A target volume per atom sought within crystals that contain calcium

The question addressed here is which of 12 crystals that contain calcium reaches a volume per atom of 33.89 Å³, with a tolerance of 1.00 Å³. It is answered by calculating the volume per atom with PW91 in SIESTA 5.4.2, candidate by candidate. The table below gives the known mean atomic mass for every candidate.

| candidate | structure | mean atomic mass (u) |
|---|---|---|
| BaCaTi2O6 | P4/mmm | 36.9 |
| Cs2CaHgF6 | Fm-3m | 62.0 |
| KCaI3 | P4/mbm | 92.0 |
| CaZn2Cu3 | Cmmm | 60.2 |
| CaCl2 | Pnnm | 37.0 |
| CaMnBi2 | P4/nmm | 128.2 |
| SrCaTi2O6 | P4/mmm | 31.9 |
| CaTiO3 | cubic perovskite | 27.2 |
| CsCaBr3 | cubic perovskite | 82.5 |
| Ca2LiGaO4 | P4/mmm | 27.6 |
| Ca2TiSiO6 | Fm-3m | 25.2 |
| CaBr2 | Pnnm | 66.6 |

Previous results for crystals that contain calcium suggest that the volume per atom is mostly larger when the mean atomic mass is higher, and the candidates are chosen accordingly. Calculated first, Cs2CaHgF6 gives a volume per atom of 19.46 Å³. With the value too low, KCaI3 is chosen next for its higher mean atomic mass of 92.0 u. The calculation returns 44.71 Å³. From the last two results, a linear estimate suggests a mean atomic mass of about 79.1 u. The nearest candidate still available is CsCaBr3, with a mean atomic mass of 82.5 u. It returns 38.33 Å³. A linear estimate from the two most recent results places the target near a mean atomic mass of 75.9 u. The closest remaining candidate is CaBr2 (66.6 u), which yields 33.49 Å³. This is close enough to the target of 33.89 Å³, and the search concludes with this crystal after four runs.